**Selecting from films that contain selenium by electron affinity**

Among 11 films that contain selenium, one with an electron affinity of 4.13 eV (tolerance 0.05 eV) is sought. The electron affinity is calculated candidate by candidate using HSEsol in VASP. The crystal structures were relaxed beforehand with PBE.

Earlier calculations give the following band gap for the candidates:

| candidate | crystal structure | film | band gap (eV) |
|---|---|---|---|
| Mg4Te3Se(010) | Cm | 11.3 Å | 3.2 |
| Cd2SeS(11-20) | P3m1 | 4.3 Å | 3.1 |
| Cd2TeSe(11-20) | P3m1 | 11.3 Å | 1.9 |
| Zn2SeS(10-10) | P6_3mc | 10.3 Å | 2.3 |
| CdHgSeS(11-20) | P3m1 | 8.6 Å | 1.9 |
| GeSe2(110) | I-42d | 12.9 Å | 2.3 |
| Sn2Pb3Se3S2(11-20) | R-3m | 8.6 Å | 1.6 |
| GeSn2Te2Se(11-20) | P3m1 | 6.5 Å | 0.9 |
| Zn3Se2S(10-10) | P6_3mc | 3.4 Å | 3.3 |
| Hg2SeS(11-20) | P3m1 | 4.3 Å | 2.2 |
| Cu6Ag2SeO3(0001) | – | 12 Å, Se at the surface | 2.1 |

Candidates are picked using a trend seen in earlier results for films that contain selenium, where a larger band gap mostly goes with a smaller electron affinity.

The first candidate is Mg4Te3Se(010), with an electron affinity of 3.27 eV.

Too low, so Cd2TeSe(11-20) is chosen next for its smaller band gap of 1.9 eV. Its result is 4.12 eV.

This is the crystal being sought, so the search ends here.